**Matching a target density within a set of crystals of space group Fm-3m that contain oxygen**

The goal is a density of 6.237 g/cm³, within 0.200 g/cm³, among 11 crystals of space group Fm-3m that contain oxygen. The candidates are calculated one by one with SevenNet-l3i5 in SevenNet 0.13.0.

Below, each candidate is shown with its mean atomic mass, known beforehand.

| candidate | mean atomic mass (u) |
|---|---|
| HfSnPb2O6 | 80.8 |
| SrHf2CdO6 | 65.3 |
| Sr2ScReO6 | 50.2 |
| Ba2ScNbO6 | 50.9 |
| LaAl2BiO6 | 49.8 |
| Ba2LaNbO6 | 60.2 |
| Ba2ZrTiO6 | 51.0 |
| TaPb2BiO6 | 90.0 |
| CaAsO3 | 32.6 |
| Ca2MgTeO6 | 32.8 |
| BaSrTa2O6 | 68.3 |

To pick candidates, we rely on what earlier results for crystals of space group Fm-3m that contain oxygen show: those with a higher mean atomic mass mostly also have a higher density.

The search begins with CaAsO3, at 4.522 g/cm³.

Below target. The next choice is Sr2ScReO6, with a higher mean atomic mass of 50.2 u. Its result is 6.278 g/cm³.

Since the result agrees with the target value, 6.237 g/cm³, within the tolerance, this is the crystal we wanted.